Here, 12 films with (11-20) faces are candidates, and the task is to find one whose surface energy is 0.71 J/m², within 0.09 J/m². Surface energy is calculated for each in turn with PET-MAD-S 1.6 in UPET 0.3.1.

Values of the mean nearest-neighbour distance from earlier calculations are collected below for all candidates.

| candidate | crystal structure | film | mean nearest-neighbour distance (Å) |
|---|---|---|---|
| Mg2ZnHgTe4(11-20) | R3m | 11.4 Å | 2.7158 |
| AlN(11-20) | wurtzite | 9.3 Å | 1.8356 |
| Hg2TeSe(11-20) | R3m | 6.7 Å | 2.6811 |
| Mg2Cd2HgS5(11-20) | R3m | 4.1 Å | 2.4116 |
| GaBP2(11-20) | P3m1 | 3.5 Å | 1.9708 |
| GaAlP2(11-20) | P3m1 | 3.9 Å | 2.2869 |
| Ti4C3N(11-20) | R-3m | 7.6 Å | 2.0641 |
| AlGaB2N4(11-20) | P3m1 | 5.8 Å | 1.5473 |
| CdHg2Se3(11-20) | P3m1 | 8.7 Å | 2.5979 |
| AlGa2SbAs2(11-20) | P3m1 | 6.3 Å | 2.4722 |
| AlSb(11-20) | wurtzite | 10.9 Å | 2.6493 |
| Ga2SbAs(11-20) | R3m | 4.2 Å | 2.4691 |

Earlier results for films with (11-20) faces show that those with a larger mean nearest-neighbour distance mostly have a lower surface energy, and this guides the choice. For the first candidate, Ga2SbAs(11-20), the result is 0.48 J/m². Since the result is too low, Mg2Cd2HgS5(11-20) is chosen for its smaller mean nearest-neighbour distance (2.4116 Å). It gives 0.41 J/m². Mg2Cd2HgS5(11-20) moved the result away from the target. Mean nearest-neighbour distance is evidently not the only factor, and the search continues. GaAlP2(11-20) follows, as its mean nearest-neighbour distance of 2.2869 Å is smaller and the last result was too low. The result is 0.72 J/m². This matches the target of 0.71 J/m² within the tolerance, and after three runs the crystal sought has been found.